We look for a net spin moment per atom of 1.393 μB, within 0.080 μB, among 12 films with (111) faces. One crystal is calculated at a time. The method is PBEsol, and the program is SIESTA. The input structures had been relaxed with PBE.

Previously calculated values of the density of states near the Fermi level are shown below. Each row is one candidate.

```
candidate,crystal structure,film,DOS within 0.2 eV of the Fermi level (states/eV per atom)
FeNi6Pt(111),–,"8 Å, Fe at the surface",1.425
Fe3Pt(111),Cu3Au type,6.5 Å,1.268
VPt3(111),Cu3Au type,13.6 Å,1.209
Fe3Ni3Pt2(111),–,"9 Å, Ni at the surface",0.984
Ni6PtGe(111),–,"8 Å, Ge at the surface",1.578
MnNi6Pt(111),–,"8 Å, Mn at the surface",1.330
Mn3Fe3Pt2(111),–,"9 Å, Mn at the surface",1.080
Fe3Pt2Os3(111),–,"9 Å, Os at the surface",1.060
Ni3Pt(111),–,"8 Å, Pt at the surface",1.722
FeNi3(111),Cu3Au type,4.1 Å,1.247
Fe(111),bcc,9.0 Å,1.102
MnNi3(111),Cu3Au type,4.1 Å,1.210
```

Earlier results for films with (111) faces show a trend. Those with a higher density of states near the Fermi level mostly have a smaller net spin moment per atom. This trend guides the choice of candidates.

Candidate one is Fe3Pt2Os3(111). Its calculated net spin moment per atom is 0.951 μB. The result is below the target. The next candidate should have a lower density of states near the Fermi level. That is Fe3Ni3Pt2(111), at 0.984 states/eV per atom, which gives 1.466 μB. The result is within the tolerance of the target. This crystal is the answer, found after two runs.